Looking for the shear strain between [11-20] and [0001] that gives PtS2 (CdI2 type) a band gap of 0.46 eV (within 0.01 eV). Using LDA in FLEUR MaX-R8.1. Structures were relaxed beforehand with a different method, HSE06+D3. The available settings are 0, +2.25, +4.5 and +6.75 %. Nothing in between can be run.

First calculation at +2.25 % gives 0.51 eV. Too high. One run does not show which way to go. Second run at +6.75 %: 0.40 eV.

By a straight line through the last two points, the target lies at about +4.3 %. The run at +4.5 %, the closest setting available, gives 0.46 eV. Result at +4.5 % is 0.46 eV. That meets 0.46 eV. Stopping here.

Full list of runs, in sequence:

```
strain (%)  band gap (eV)
2.25                 0.51
6.75                 0.40
4.5                  0.46
```